Searching among crystals that contain tellurium for a given bulk modulus

We now seek, among 10 crystals that contain tellurium, a crystal with a bulk modulus of 30.28 GPa, allowing 3.00 GPa. The bulk modulus is obtained with PET-OMat-S in UPET 0.3.1 for one candidate after another.

Earlier calculations give the mean nearest-neighbour distance of every candidate. These values are collected in the following table.

\begin{tabular}{lrr}
\hline
candidate & structure & mean nearest-neighbour distance (Å) \\
\hline
Cd3HgTe2S2 & P3m1 & 2.658 \\
Zn4TeSe2S & Aem2 & 2.458 \\
Cd2TeS & P3m1 & 2.648 \\
Mg6Te5Se & C2/m & 2.881 \\
Fe4Te3S5 & R3 & 2.349 \\
GeSnTeSe & R3m & 2.862 \\
WTeO2 & P4/mmm & 2.152 \\
CrGeTe2 & Pnnm & 2.871 \\
Mg4TeSeS2 & P-4m2 & 2.546 \\
Pb4TeSeS2 & P3m1 & 2.887 \\
\hline
\end{tabular}

Among crystals that contain tellurium, a larger mean nearest-neighbour distance has mostly gone together with a lower bulk modulus in earlier results, and the search makes use of this. The search starts with Mg6Te5Se. Its bulk modulus is 48.89 GPa. Too high. Following the rule of thumb, we choose Pb4TeSeS2, whose mean nearest-neighbour distance of 2.887 Å is larger, and find 30.16 GPa. The result meets the target of 30.28 GPa within the tolerance, and this crystal is the one sought.